Which of 10 crystals that contain chromium has a maximum atomic spin moment of 1.877 μB, within 0.040 μB? Candidates are calculated one by one with PBEsol in Quantum ESPRESSO 7.5.

The volume per atom of every candidate is known from earlier calculations and listed below.

```
candidate  structure  volume per atom (Å³)
ZnCr4CuO8      I-4m2                 9.988
CrF3            R-3c                11.600
TaNbCrN3        Imm2                 9.904
LiCrO2          R-3m                 8.688
CrAgF3        I4/mcm                12.750
ZrCrCN           R3m                10.392
CrSb2           Pnn2                21.959
HfCrN2          P3m1                12.305
MnCr3Se4        P2/m                17.313
CrO2        fluorite                 8.410
```

Among crystals that contain chromium, those with a larger volume per atom mostly have a larger maximum atomic spin moment, according to earlier results. The choice follows that.

Starting with LiCrO2 gives 2.396 μB. Too high. A crystal with a smaller volume per atom comes next: CrO2, at 8.410 Å³. It gives 1.868 μB. This is the crystal that was looked for.